Matching a required volume per atom among crystals that contain ruthenium

Among 13 crystals that contain ruthenium, one with a volume per atom of 13.035 Å³, within 0.200 Å³, is sought. Calculations use r2SCAN in VASP, one candidate per run.

Mean atomic mass is already known for each candidate:

```
candidate	structure	mean atomic mass (u)
CoRu4Mo3	C2	94
NbAlRu2	P4/mmm	81
Co4RuSi10	C2/m	41
AgRu	WC type	104
RuRe3	Imm2	165
Co4RuMo3	C2	78
CoNiRu	C2/m	73
IrRuMo2O8	P2/m	51
NiRuGe2	Pmc2_1	76
TaRuP	half-Heusler	104
CoRu	R-3m	80
TiTaCo2Ru2	Imm2	91
CeRu2Si2	I4/mmm	80
```

The choice is guided by earlier results for crystals that contain ruthenium: where the mean atomic mass is higher, the volume per atom is mostly larger as well.

Candidate one, TaRuP, yields 16.475 Å³. To bring the value down, Co4RuSi10 (mean atomic mass 41 u, so lower) is tried: 12.890 Å³. The target is met within the tolerance, and this crystal ends the search.